We wish to know the biaxial strain in the (100) plane at which the density of Ta2Si (I4/mcm) comes to 13.79 g/cm³, give or take 0.02 g/cm³. Calculations with LDA, carried out in the unnamed code, will settle the question. Only the settings -1, 0, +1 and +2 % can be computed. Intermediate values are not available.

Starting at -1 %, the result is 14.08 g/cm³. As the current value is too high and stretching a crystal usually lowers its density, the search moves to +1 %. This gives 13.79 g/cm³. This lies within the tolerance, so we are finished after two runs.